Question: which of 10 films that contain tellurium reaches an electron affinity of 3.885 eV, within 0.020 eV? I compute candidates one by one using WC in SIESTA. Before these calculations, all structures were relaxed with r2SCAN. The table below lists the band gap of every candidate, taken from earlier calculations.

```
candidate	crystal structure	film	band gap (eV)
Sn2Te5(010)	C2/m	8.6 Å	0.684
Cd6TeS5(100)	C2	6.3 Å	1.663
SnPb2Te2Se(11-20)	P-3m1	8.9 Å	0.768
Ge2Sb2Te5(010)	Cm	6.0 Å	0.792
Zn5Te4Se(11-20)	R3m	6.4 Å	1.798
Ge2TeSe(010)	Cm	6.1 Å	0.866
MgHgTe2(11-20)	R3m	9.2 Å	1.541
GeSn4Te4Se(11-20)	R3m	4.3 Å	0.945
MgZn4Te5(11-20)	R3m	6.5 Å	1.852
Sc2Ge2Te4Se(010)	Cm	8.6 Å	0.915
```

Among films that contain tellurium, a larger band gap has mostly gone with a smaller electron affinity in earlier results. This guides which candidate I try next. My first run is for Cd6TeS5(100). The electron affinity is 3.793 eV. Below the target, so the next candidate should have a smaller band gap. MgHgTe2(11-20), at 1.541 eV, gives 3.891 eV. The result is close enough to 3.885 eV. I take this crystal as the answer.